Search for the biaxial strain in the (001) plane that brings the density of LaTiSi2 (Pmn2_1) to 5.08 g/cm³, within 0.01 g/cm³, using PBEsol calculations in CP2K. Only -0.5, 0, +0.5 and +1 % can be run, and nothing else is available.

First run at 0 %: 5.15 g/cm³. As the value is too high and stretching a crystal usually lowers its density, the search moves to +0.5 %. This gives 5.11 g/cm³. Drawing a straight line through the last two points puts the target near +0.88 %. The closest setting on offer is +1 %. Result: 5.08 g/cm³. This is close enough to 5.08 g/cm³, so the search ends here, after three runs.